### Adjusting the transverse speed of sound of Si (diamond) by share of Si replaced by Ge

For Si (diamond), the task is to locate the share of Si replaced by Ge that gives a transverse speed of sound of 5.1 km/s, with a tolerance of 0.1 km/s. The runs are done with PET-OMat-S in UPET 0.3.1. Runs exist for 0, 12.5, 50, 87.5 and 100 % and for no other settings, so the question has to be answered on this grid.

Our first run is at 12.5 %. It gives 4.7 km/s. Too low, then. To learn which way to go, a second run is made at 50 %, and it gives 3.7 km/s.

Since the last step took us the wrong way, we go to the other side, to 0 %, and obtain 5.1 km/s. With this value inside the tolerance, the search is complete after three runs.